**Finding the biaxial strain in the (0001) plane for a target mean nearest-neighbour distance in HfNb2CN2 (P3m1)**

At which biaxial strain in the (0001) plane does the mean nearest-neighbour distance of HfNb2CN2 (P3m1) reach 2.195 Å, within 0.002 Å? We answer this with LDA calculations in VASP. The calculations can be run at -1.5, 0, +1.5 and +3 % and at no other settings.

The first run, at 0 %, gives 2.200 Å. The current result is too high, and stretching a crystal usually moves its atoms apart. The search therefore moves to -1.5 % and obtains 2.191 Å. No setting reaches the target. -1.5 % and 0 % are neighbouring settings whose results bracket 2.195 Å, but neither lies within the tolerance. The closer one is -1.5 %, with 2.191 Å. A straight line between the two results reaches the target at about -0.8 %.